We asked at which strain along [110] under uniaxial stress the uniaxial stress of K2S (antifluorite) reaches 0.406 GPa, to within 0.040 GPa, and answered this with r2SCAN+D3(BJ) calculations in VASP. The setting can take only the values -1.5, -0.75, +0.75 and +1.5 %, and no other values were available for the calculations.

At +0.75 %, the first calculation yields 0.188 GPa.

Our value is too low. We know that more stretching needs more tensile stress, so the next setting to try is +1.5 %, and it yields 0.381 GPa.

With this, the target of 0.406 GPa is met within the tolerance, and the search is finished after two runs.